**Finding the biaxial strain in the (001) plane that gives Zn3Hg2Te5 (I-4m2) a chosen in-plane stress**

The aim is to set the biaxial strain in the (001) plane so that Zn3Hg2Te5 (I-4m2) reaches an in-plane stress of 0.843 GPa, to within 0.200 GPa. Calculations with PBEsol in VASP are used for this. The available settings are -3, -1.5, +1.5 and +3 %. No others can be run.

Run one, at -3 %, returns -1.755 GPa. The current value is too low. It is known that more stretching needs more tensile stress. This points towards +1.5 %, which gives 0.749 GPa. That is close enough to 0.843 GPa. The search stops after two runs.